Here is the question. At which strain along [1-100] under uniaxial stress does the uniaxial stress of SiC (R3m) reach 6.78 GPa, within 1.00 GPa? We answer it with PBEsol calculations in the unnamed plane-wave code. Nothing between the listed points is computed. The available settings are -3, -1.5, +1.5 and +3 %.

The first run is at -1.5 %. It gives -7.08 GPa. Right now we are too low. From physics, more stretching needs more tensile stress. So the next run should use +3 %. That run gives 13.46 GPa. A linear estimate from the last two points puts the target near +1.5 %. We run at +1.5 %, the closest available setting. That gives 6.86 GPa. That result falls inside the tolerance. The search ends here, with three runs in total.